Goal: among 14 crystals of space group Pnma, find one with a band gap of 4.2 eV (tolerance 0.2 eV). Each candidate is calculated separately in CP2K 2026.2 at the LDA level. Earlier calculations give the formation energy of each candidate:

```
candidate  formation energy (eV/atom)
InSnBr3                       -0.9772
InPO4                         -2.2534
AlPO4                         -2.8720
GaSbSe3                       -0.3384
CdBiS2Cl                      -0.7445
InNiBr3                       -0.7242
ScSbSe3                       -0.9570
MnAs                          -0.3184
GaPO4                         -2.3363
MgGeO3                        -2.3168
AlNi                          -0.6086
MnB                           -0.5746
ZrTe                          -0.9709
Ca3GeS                        -1.2534
```

Earlier results for crystals of space group Pnma show that those with a higher formation energy mostly have a smaller band gap. This guides the choice.

1. Run 1 is InSnBr3. Result: 1.8 eV.
2. The result lies below the target. The next candidate therefore has a lower formation energy: MgGeO3, at -2.3168 eV/atom, which gives 3.3 eV.
3. The last two results, joined by a straight line, point to a formation energy of about -3.1206 eV/atom. Taking AlPO4, at -2.8720 eV/atom, gives 5.7 eV.
4. On a linear estimate, the required formation energy is about -2.5250 eV/atom. The nearest remaining crystal, GaPO4 with -2.3363 eV/atom, gives 3.8 eV.

Stopping here. Between -2.8720 eV/atom and -2.3363 eV/atom is where the formation energy of the wanted crystal should be, judging by the results and the search rule, yet every remaining candidate falls outside that range. GaPO4 came closest, with 3.8 eV. The target was 4.2 eV.